### Screening crystals of space group Pmn2_1 that contain silicon for a wanted bulk modulus

We are looking among 9 crystals of space group Pmn2_1 that contain silicon for one with a bulk modulus of 158.5 GPa, to within 2.0 GPa. Each candidate is calculated separately with PBE in VASP 6.6.1. Before starting, it helps to have the formation energy of each candidate at hand. These values come from earlier calculations:

| candidate | formation energy (eV/atom) |
|---|---|
| NiPdSi2 | -0.4741 |
| Ti2PdPtSi2 | -0.9345 |
| NiPdSiGe | -0.4007 |
| Si2Ge3Sn | 0.0594 |
| ZrPtSi2 | -0.7135 |
| ScNbSi2 | -0.7381 |
| NiRuSi2 | -0.5890 |
| Ni2SiGe | -0.3974 |
| ZrTiPt2Si2 | -1.0800 |

Among crystals of space group Pmn2_1 that contain silicon, a higher formation energy mostly goes with a lower bulk modulus, according to earlier results. This tells us where to look first. Our first calculation is for Ni2SiGe: 148.4 GPa. Too low. The next candidate is NiPdSi2, with a lower formation energy of -0.4741 eV/atom, and it gives 156.8 GPa. That meets the target of 158.5 GPa within the tolerance, and the search stops here.